Determination of the biaxial strain in the (001) plane at which WP2 (Cmc2_1) attains a prescribed strain normal to the plane

For WP2 (Cmc2_1), the biaxial strain in the (001) plane is sought at which the strain normal to the plane amounts to 1.56 %, with a tolerance of 0.20 %. Calculations with PET-OMAD-S in UPET serve to find it. The settings open to calculation are restricted to -2, -1, +1 and +2 %.

The search is begun at -1 %, where 0.80 % is obtained. The value obtained so far is too low. Since a crystal that is stretched in a plane usually gets thinner across it, the next run is made at -2 %, which gives 1.59 %. The deviation from the target of 1.56 % is within the tolerance, so the search stops here, after two runs in all.